### Setting the lattice parameter a of Y2AlFeO6 (Fm-3m) by pressure

For Y2AlFeO6 (Fm-3m), I searched for the pressure that gives a lattice parameter a of 7.25 Å, within 0.01 Å. The runs used PBE in Quantum ESPRESSO. The runs are limited to 0, 5, 10 and 20 GPa.

At 5 GPa, the first result is 7.39 Å. Right now the value is too high. Since pressure usually shortens the lattice parameters, I moved to 10 GPa. The value there is 7.34 Å. Drawing a straight line through the last two points puts the target near 19.0 GPa. The nearest setting I can use is 20 GPa. It gives 7.25 Å. That is close enough to the target of 7.25 Å, and I stopped there.

The table below lists every run in the order it was done.

```json
[
  {"pressure (GPa)": 5, "a (Å)": 7.39},
  {"pressure (GPa)": 10, "a (Å)": 7.34},
  {"pressure (GPa)": 20, "a (Å)": 7.25}
]
```